## Exercise: screening crystals of two elements for a target entropy at 298 K

Our target is an entropy at 298 K of 31 J/(K·mol of atoms), with a tolerance of 1 J/(K·mol of atoms). The candidates are 13 crystals of two elements. We compute their entropies at 298 K one by one with PET-OMAD-S in UPET 0.3.1. We already know the mean nearest-neighbour distance for every candidate from earlier calculations. They are collected in the following table.

| candidate | structure | mean nearest-neighbour distance (Å) |
|---|---|---|
| BN | zinc blende | 1.561 |
| Si3Ge | P3m1 | 2.366 |
| LuIn3 | Cu3Au type | 3.203 |
| Ti3Hg | Pm-3n | 2.634 |
| Cu2As | P4/nmm | 2.449 |
| GaN | P4_2/mnm | 1.917 |
| SiGe | Pmma | 2.381 |
| HfSe | WC type | 2.694 |
| PdSb2 | Pa-3 | 2.676 |
| SiS2 | Cc | 2.137 |
| CuSe2 | Pa-3 | 2.420 |
| V3Au | Pm-3n | 2.474 |
| RuP2 | Pnnm | 2.272 |

Earlier results for crystals of two elements show a trend. Those with a larger mean nearest-neighbour distance mostly have a higher entropy at 298 K. We use this to guide the choice. First we take GaN. Its entropy at 298 K is 17 J/(K·mol of atoms). This is too low. So we choose a crystal with a larger mean nearest-neighbour distance: SiGe, with 2.381 Å. It gives 26 J/(K·mol of atoms). The linear estimate gives a mean nearest-neighbour distance of 2.639 Å. The best match left is Ti3Hg, at 2.634 Å. The calculation gives 32 J/(K·mol of atoms). The value matches the target within the tolerance. This crystal is the one sought, found after three runs.